## Finding the biaxial strain in the (001) plane that gives SiGe2 (I-4m2) the wanted volume per atom

This memo tracks a search on SiGe2 (I-4m2). The biaxial strain in the (001) plane is varied until the volume per atom is 21.6 Å³ within 0.1 Å³. All runs use r2SCAN in GPAW 26.7.0. We can run at -1, 0, +1 and +2 % and at no other setting.

Start at +1 %. Result: 22.2 Å³. The value so far is too high. Since stretching a crystal usually gives it more volume, the next setting is 0 %. It gives 21.9 Å³. The last two points, joined by a straight line, hit the target near -1.0 %. Next run: -1 %. Result: 21.6 Å³. The target was 21.6 Å³. This result is within the tolerance, so the search stops.